## Strain normal to the plane of AlP (zinc blende) as a function of biaxial strain in the (110) plane

For AlP (zinc blende), the strain normal to the plane depends on the biaxial strain in the (110) plane. Using GFN1-xTB in tblite 0.8.0, we search for the biaxial strain in the (110) plane that gives −0.593 %, within 0.060 %. Consider only -1, -0.5, +0.5 and +1 %, since runs at any other setting are not possible here.

A first calculation at +0.5 % gives −0.300 %.

The value so far is too high. Since a crystal that is stretched in a plane usually gets thinner across it, the next setting is +1 %. It gives −0.589 %. The result is within the tolerance of the target value, so no further run is needed. The search took two runs.